This section finds the thickness of a film with (11-20) faces at which the electron affinity of ScAlN2 (P3m1) comes to 2.165 eV, within 0.002 eV, using calculations with PBE in VASP 6.6.1. Calculations are available only at 5, 6.7, 8.4 and 10 Å.

The first run, at 10 Å, gives 2.086 eV.

The search began at the end of the range of settings, where the result came out too low. This leaves settings on one side only. With 8.4 Å the calculation gives 2.165 eV. The target is reached within the tolerance, and the search finishes here.